**Candidates for a target formation energy among crystals that contain selenium**

Candidates: 12 crystals that contain selenium. The formation energy of each is calculated in turn with PBEsol in GPAW until one reaches -0.3482 eV/atom within 0.0500 eV/atom.

The candidates and their known mean atomic mass values are as follows.

<table>
<tr><th>candidate</th><th>mean atomic mass (u)</th></tr>
<tr><td>AlGaCu2Te2Se2 (C2)</td><td>80</td></tr>
<tr><td>MnCdSe2 (Cm)</td><td>81</td></tr>
<tr><td>Sn2SeS (Cm)</td><td>87</td></tr>
<tr><td>TlCuSe2 (I-42d)</td><td>106</td></tr>
<tr><td>Na5InSe4 (P2_1/m)</td><td>55</td></tr>
<tr><td>TiSeO4 (Cmmm)</td><td>32</td></tr>
<tr><td>Cu2GePbSe4 (I-4)</td><td>90</td></tr>
<tr><td>Sn2SeS3 (Imm2)</td><td>69</td></tr>
<tr><td>NbPSe (Immm)</td><td>68</td></tr>
<tr><td>Be4Te3Se (P-4m2)</td><td>62</td></tr>
<tr><td>Zr4TeSe2S5 (Cm)</td><td>68</td></tr>
<tr><td>Zn8Te7Se (Pmm2)</td><td>93</td></tr>
</table>

Among crystals that contain selenium, mean atomic mass and formation energy mostly rise together in earlier results: a higher mean atomic mass goes with a higher formation energy. The search uses this.

First run: Sn2SeS3, giving -0.4234 eV/atom. To raise the value, a crystal with a higher mean atomic mass is taken: AlGaCu2Te2Se2, at 80 u. Its result is -0.3809 eV/atom. The target of -0.3482 eV/atom is met by this crystal, and the search stops here.